## Tuning the band gap of InGaZnO4 (R3m) by varying the strain along [0001] under uniaxial stress

Using PBEsol in CP2K, we searched for the strain along [0001] under uniaxial stress at which the band gap of InGaZnO4 (R3m) came to 1.081 eV, within 0.005 eV. The only settings at which runs could be carried out were -4.5, -3, -1.5 and 0 %.

The search began at 0 %, with a result of 1.034 eV. Since the first run had been at the end of the available settings and its value was too low, the remaining candidates all lay on one side. Running -3 % next gave 1.127 eV.

A linear estimate from the last two runs put the target at about -1.5 %. The closest setting available was -1.5 %, and the run there gave 1.082 eV. This met the target: at -1.5 %, the value was 1.082 eV, after three runs in total.